**Matching a wanted estimated Vickers hardness within crystals of space group Cm that contain phosphorus**

The aim here is to find, among 10 crystals of space group Cm that contain phosphorus, one with an estimated Vickers hardness of 5.56 GPa to within 0.10 GPa. Each candidate gets its own MACE-MPA-0 calculation in MACE, one after the other. The table below collects the volume per atom of each candidate, taken from earlier calculations.

| candidate | volume per atom (Å³) |
|---|---|
| Al8In2SbAs4P5 | 23.5 |
| Al2Ga4P3N3 | 15.6 |
| In5As4P | 29.0 |
| AlGaInAsP2 | 23.5 |
| AlGa2In3P6 | 23.7 |
| B4PN3 | 7.5 |
| AlGaPN | 15.4 |
| Ga5As4P | 23.0 |
| Ga7InAs3P5 | 22.6 |
| Ga2In4As3P3 | 26.1 |

Previous calculations on crystals of space group Cm that contain phosphorus show a pattern: where the volume per atom is larger, the estimated Vickers hardness is mostly lower. This steers our choice.

The first candidate is In5As4P, and it gives 3.36 GPa.

Too low. Going to a smaller volume per atom, we tried Ga2In4As3P3 (26.1 Å³) and got 4.11 GPa.

From the last two points, a straight line suggests a volume per atom of about 20.5 Å³. We picked Ga7InAs3P5, the closest remaining candidate at 22.6 Å³, and got 5.97 GPa.

The value is too high, so we went for Ga5As4P, which has a larger volume per atom of 23.0 Å³. It gives 5.53 GPa.

So this is the crystal we were looking for, and the search ends after four runs.